The question here is at which share of N replaced by C the volume per atom of ZrN (rock salt) reaches 13.073 Å³, within 0.050 Å³. Calculations with PBE in Quantum ESPRESSO answer it. Keep in mind that we can only run the calculations at 0, 33.3, 66.7 and 100 %, so the answer has to be one of those settings.

At 66.7 %, the starting point, the result is 12.743 Å³.

Too low so far. To see which way the value moves, a second run was made at 100 %, with the result 13.040 Å³.

That is within the tolerance, so the search stops here.